Searching among crystals of space group P4/mmm for a given net spin moment per atom

Our task is to find, among 9 crystals of space group P4/mmm, a crystal whose net spin moment per atom equals 0.5 μB within 0.1 μB. Calculations with RPBE in GPAW are carried out for one candidate at a time. The crystal structures used here had previously been relaxed with PBEsol.

For each candidate, the density of states near the Fermi level has already been calculated. The table gives these values.

| candidate | DOS within 0.2 eV of the Fermi level (states/eV per atom) |
|---|---|
| FeNi | 0.61 |
| FeCu | 0.97 |
| FePd | 0.61 |
| ZnCo2Sn | 0.58 |
| La2VAlO6 | 0.22 |
| BaYMn2O5 | 0.26 |
| BaMnAu2 | 0.65 |
| ScInCo6N2 | 0.57 |
| Al2CoPt | 0.31 |

For crystals of space group P4/mmm, earlier results indicate that the net spin moment per atom is mostly larger where the density of states near the Fermi level is higher. The choice of candidate is guided accordingly. The search starts at FePd, whose calculated net spin moment per atom is 1.6 μB. As the result is too high, we proceed to La2VAlO6, whose density of states near the Fermi level of 0.22 states/eV per atom is lower. The calculation gives 0.2 μB. A straight line through the last two results puts the target at a density of states near the Fermi level of about 0.30 states/eV per atom. Of the remaining candidates, Al2CoPt comes nearest (0.31 states/eV per atom), and it gives 0.2 μB. The value lies below the target, which points to a crystal with a higher density of states near the Fermi level. For ScInCo6N2, with 0.57 states/eV per atom, the result is 0.5 μB. The value is within the tolerance of the target, and this crystal is the one sought.